Among 14 crystals that contain strontium, a crystal is sought whose transverse speed of sound equals 3.0 km/s, within 0.1 km/s. Each candidate is calculated in turn with PBE in CP2K.

Values of the volume per atom, taken from earlier calculations, are shown for every candidate in the table.

```
candidate,structure,volume per atom (Å³)
SrLi3GaTe4,P-43m,31.83
Sr4Te3Se,Pm-3m,36.31
Sr2ZrTiO6,Fm-3m,13.44
SrSe,rock salt,31.45
SrZrO3,cubic perovskite,14.66
BaSrHf2O6,Fm-3m,14.42
CsSrF3,cubic perovskite,22.91
BaSrHf2O6,I-42m,14.36
Sr6SnPbO2,Fm-3m,28.61
SrHfO3,cubic perovskite,14.07
SrTe2,Pa-3,41.32
SrS,rock salt,28.22
SrH2,fluorite,16.94
SrTaO3,cubic perovskite,13.26
```

Guided by earlier results for crystals that contain strontium, in which a larger volume per atom mostly came with a lower transverse speed of sound, the search picks its candidates accordingly. Calculation begins with Sr2ZrTiO6, which gives 4.3 km/s. This is too high, so a crystal with a larger volume per atom comes next: Sr6SnPbO2, whose volume per atom is 28.61 Å³. It gives 2.6 km/s. A linear estimate puts the target at a volume per atom of about 25.04 Å³. Of the remaining crystals, CsSrF3 is nearest, at 22.91 Å³, and it yields 2.2 km/s. With CsSrF3, the value moves away from the target despite the rule of thumb, so the volume per atom cannot be all that counts. The search proceeds. Since the result falls short of the target, the next candidate is BaSrHf2O6 (I-42m), with a smaller volume per atom of 14.36 Å³. Its result is 3.6 km/s. Joining the last two results by a straight line gives a volume per atom of roughly 18.02 Å³ for the target. With a volume per atom of 16.94 Å³, SrH2 is the closest of those left, and its result is 3.0 km/s. That crystal meets the target of 3.0 km/s, and the search stops here.